Our target is a volume per atom of 12.282 Å³ for Sr2TiSnO6 (I4/m), within 0.010 Å³. We vary the biaxial strain in the (100) plane and calculate each setting with PBEsol in VASP 6.6.1. At present the workflow accepts just the settings -1.5, -1, -0.5 and 0 %.

We start at -0.5 % and get 12.444 Å³. The result so far is too high. Since stretching a crystal usually gives it more volume, the search moves to -1.5 %, which gives 12.288 Å³. This falls within the tolerance, which completes the search in two runs.